The task is to find the share of K replaced by Rb at which KBr (rock salt) has a volume per atom of 39.8 Å³, within 0.3 Å³. Each trial is a PBEsol calculation in Quantum ESPRESSO. It should be borne in mind that the computations are limited to 0, 25, 50, 75 and 100 %.

A first calculation at 25 % yields 36.2 Å³. This is too low, and a single run cannot tell us which way to go, so a second run is made at 0 %. It gives 34.8 Å³. A straight line through the last two runs reaches the target at about 89 %. The nearest available setting is 100 %, which gives 40.0 Å³. The value is now close enough to 39.8 Å³, and no further runs are needed.